Matching a wanted longitudinal speed of sound within crystals of two elements

There are 14 candidates, all crystals of two elements. The goal is a longitudinal speed of sound of 5.46 km/s, with a tolerance of 0.20 km/s. Calculations use r2SCAN in the unnamed plane-wave code, one crystal at a time.

Each candidate has a volume per atom from earlier calculations. These are listed below.

| candidate | structure | volume per atom (Å³) |
|---|---|---|
| ScSe | rock salt | 20.35 |
| MoO3 | Cmcm | 14.29 |
| MoC | NiAs type | 10.45 |
| PtIr3 | Cu3Au type | 14.46 |
| Si5Ge | P3m1 | 20.54 |
| ScN | zinc blende | 14.45 |
| MgTe | zinc blende | 33.78 |
| V7Co | I4/mmm | 12.69 |
| ScH2 | fluorite | 9.00 |
| ZrB2 | P6/mmm | 10.29 |
| Ge3C | P-4m2 | 16.92 |
| NaCu2 | cubic Laves | 15.17 |
| TiGa | P4/mmm | 15.44 |
| NbSi2 | P6_422 | 14.56 |

Among crystals of two elements, a larger volume per atom mostly goes with a lower longitudinal speed of sound. Earlier results show this. The choice of candidate follows it. First up: TiGa, with a calculated longitudinal speed of sound of 6.07 km/s. The result exceeds the target. So the search moves to a larger volume per atom, picking Ge3C (16.92 Å³). The result is 6.08 km/s. Against expectation, Ge3C moved the result away from the target. The volume per atom does not explain everything. With the value above the target, ScSe is chosen for its larger volume per atom of 20.35 Å³. Its result is 5.41 km/s. This crystal meets the target of 5.46 km/s. The search stops.